This report tracks a search for the biaxial strain in the (11-20) plane that brings the density of Al2AsP (R3m) to 3.17 g/cm³ within 0.01 g/cm³, using PET-OMAD-S+D3(BJ) in UPET 0.3.1. Only the settings -3.6, -2.4, -1.2 and 0 % are available for runs.

The first run, at 0 %, gives 3.15 g/cm³. So far the result is too low, and stretching a crystal usually lowers its density. The search therefore moves to -2.4 %, giving 3.25 g/cm³.

Between -2.4 % and 0 % lies the target, so we run at -1.2 %. It gives 3.20 g/cm³. Outcome: no suitable setting. The results for the neighbours -1.2 % and 0 % enclose 3.17 g/cm³, both outside the tolerance. 0 % is closest, giving 3.15 g/cm³. The line through both results meets the target at roughly -0.5 %.